We search 14 films that contain oxygen for one with an electron affinity of 4.6 eV to within 0.1 eV, running vdW-DF-C09 calculations in SIESTA one candidate at a time. The geometries used here come from an earlier relaxation with PBEsol.

From earlier calculations we already know the band gap of each candidate:

\begin{tabular}{lrrr}
\hline
candidate & crystal structure & film & band gap (eV) \\
\hline
GaInO3(0001) & R-3 & 9.4 Å & 1.9 \\
VSnO4(100) & Cmmm & 6.5 Å & 0.4 \\
Al2O3(0001) & R-3c & 10.9 Å & 4.9 \\
ScAlO3(11-20) & R3c & 5.1 Å & 3.7 \\
TaNbO5(010) & Cm & 3.8 Å & 2.6 \\
Cu2O(111) & Pn-3m & 7.3 Å & 0.7 \\
LiHC2O2(010) & P-1 & 14.1 Å & 2.9 \\
MgSiO3(100) & – & 12 Å, O at the surface & 4.5 \\
Mg2Si2SO5(100) & – & 12 Å, S at the surface & 2.5 \\
YNbO4(100) & P2\_1 & 10.2 Å & 2.7 \\
LiTaO3(11-20) & R3c & 7.7 Å & 3.0 \\
SrZnO2(001) & Pnma & 5.6 Å & 2.6 \\
LiIO3(10-10) & P6\_3 & 18.7 Å & 3.3 \\
TiO2(001) & I4\_1/amd & 7.2 Å & 1.5 \\
\hline
\end{tabular}

For films that contain oxygen, earlier results suggest a simple guide: a larger band gap usually comes with a smaller electron affinity.

The first candidate is LiHC2O2(010), with an electron affinity of 3.3 eV.

That is too low, so the next candidate should have a smaller band gap: GaInO3(0001), with 1.9 eV. It gives 4.6 eV.

That matches the target of 4.6 eV, so this is the crystal we were looking for, found after two runs.